# Matching a target minimum direct gap within a set of crystals that contain indium

We searched 11 crystals that contain indium for a minimum direct gap of 2.64 eV (within 0.10 eV). The minimum direct gap of each candidate was computed in turn with mTASK in VASP 6.6.1. We used structures that had previously been relaxed with r2SCAN. For guidance we list the known mean atomic mass of each candidate:

| candidate | mean atomic mass (u) |
|---|---|
| In2SeS2 (Imm2) | 75 |
| AlInO3 (R32) | 38 |
| GaIn3P4 (Pmm2) | 67 |
| InN (wurtzite) | 64 |
| In2TeS (Pmn2_1) | 97 |
| Al3InP4 (Pmm2) | 40 |
| In2CuAgTe4 (I-4) | 114 |
| GaIn3As4 (Pmm2) | 89 |
| Al3InSb4 (Pmm2) | 85 |
| Al3InN4 (Pmm2) | 31 |
| Ba3In2O6 (I4/mmm) | 67 |

Earlier work on crystals that contain indium shows that their mean atomic mass and minimum direct gap mostly move in opposite directions: a higher mean atomic mass tends to mean a smaller minimum direct gap. This informs our choice. Calculating In2TeS first, we find a minimum direct gap of 2.19 eV. To bring the result up, we pick a crystal with a lower mean atomic mass, namely GaIn3As4 (89 u), and obtain 0.68 eV. Contrary to the rule of thumb, GaIn3As4 takes us further from the target. The mean atomic mass evidently does not decide everything, and the search goes on. Since the value is too low, the next candidate should have a lower mean atomic mass. We chose AlInO3, with 38 u, and found 4.73 eV. Following a straight line through the previous two results, the target lies at a mean atomic mass of about 64 u. We therefore take InN, whose mean atomic mass of 64 u is closest among the rest, and obtain 0.44 eV. Since the value is too low, the next candidate should have a lower mean atomic mass. We chose Al3InP4, with 40 u, and found 2.69 eV. That result lies within the tolerance, which makes this crystal the one sought. The search took five runs in total.